**On the dependence of the band gap of Ta2O5 (Cmmm) on strain along [010] under uniaxial stress**

The aim is to find, by calculation with LDA in GPAW, the strain along [010] under uniaxial stress for which the band gap of Ta2O5 (Cmmm) equals 2.070 eV within 0.007 eV. Relaxation of the crystal structures had been carried out with PBE before the present calculations. Calculations are available at -2, -1, 0, +1 and +2 % and at no other settings.

The first run, at −1 %, gives 1.984 eV.

This is too low. Since a single run does not show in which direction to move, a second run is made at +1 %. It gives 2.054 eV.

The change was right in direction but too small. A run at +2 %, further along, yields 2.088 eV.

Although the results for the neighbouring settings +1 % and +2 % enclose the target of 2.070 eV, both remain outside the tolerance. The best of them is +1 %, which gives 2.054 eV. By linear interpolation the target would be reached at about +1.5 %.